The task is to pick from 11 crystals of space group R3 the one whose minimum optical phonon frequency is 110.8 cm⁻¹, to within 4.0 cm⁻¹. Each candidate in turn is calculated with PBEsol, using VASP 6.6.1. Each candidate's bulk modulus, taken from earlier calculations:

```
candidate,bulk modulus (GPa)
AlGa3Se6,75.42
Mg2HfTiO6,163.17
Li2TaSbO6,143.03
Al5GaN6,200.15
AlGa4InP6,81.25
AlGa3S6,96.59
Li2TaBiO6,118.52
ZnCdGe2O6,156.22
AlGa3O6,224.65
ZnSnBi2O6,103.19
ScAl2InS6,91.54
```

A guide for crystals of space group R3: when the bulk modulus is higher, the minimum optical phonon frequency is mostly higher. Earlier results show this.

Starting with AlGa3O6, we obtain 165.2 cm⁻¹. We need to come down, so we choose ZnCdGe2O6, whose bulk modulus is lower, at 156.22 GPa. This gives 109.3 cm⁻¹. So this crystal is the one. The search took two runs.